For TiSi4C5 (R3m), we look for the pressure at which the density comes to 3.502 g/cm³, within 0.007 g/cm³. Each run is a calculation with SevenNet-l3i5+D3(BJ) in SevenNet. Calculations are available only at the following settings: 0, 2, 4 and 6 GPa.

We start at 0 GPa and obtain 3.405 g/cm³. The value so far is too low. Since pressure raises the density, the next setting should lie on the side this indicates, so we try 4 GPa. It gives 3.481 g/cm³. If we draw a straight line through the last two results, it meets the target near 5.1 GPa. We run at 6 GPa, the closest setting available, and obtain 3.517 g/cm³. Neither 4 GPa nor 6 GPa reaches 3.502 g/cm³ within the tolerance, although the target lies between their results and no setting lies between them. We therefore report 6 GPa, with 3.517 g/cm³, as the closest. Linear interpolation suggests the target would be met at about 5.2 GPa.